The aim was to find the biaxial strain in the (001) plane at which the in-plane stress of ZnHgI4 (P-4m2) reached 0.3 GPa, within 0.1 GPa. This was determined by calculations with PBE+D3(BJ) in CP2K 2026.2. No settings other than -2.4, -1.2, +1.2 and +2.4 % could be used for the runs.

The initial setting was +2.4 %, for which 0.6 GPa was obtained.

The current value was too high, and because more stretching needs more tensile stress, the search turned to the side this implied. At -1.2 % the result was -0.4 GPa.

Drawing a straight line through the two most recent results gave an estimate of about +1.3 %. At +1.2 %, the nearest setting available, the value was 0.3 GPa.

This value satisfied the tolerance set for the target, and the search finished after three runs in total.

Every run mentioned above appears in the following table, arranged in the order of execution.

```
strain (%)  in-plane stress (GPa)
2.4                           0.6
-1.2                         -0.4
1.2                           0.3
```